## Search over strain along [0001] under uniaxial stress for the volume per atom of TiCrC2 (R-3m)

The aim is the strain along [0001] under uniaxial stress at which TiCrC2 (R-3m) has a volume per atom of 9.05 Å³, within 0.01 Å³. Runs with PBE in VASP 6.6.1 are used to find it. Runs are available only at -3.6, -2.4, -1.2 and 0 %.

The search starts at -1.2 %, which gives 9.15 Å³.

It is known that stretching a crystal usually gives it more volume. The value so far being too high, -3.6 % was chosen next and gave 9.05 Å³.

This meets the target of 9.05 Å³ within the tolerance, and the search stops after two runs.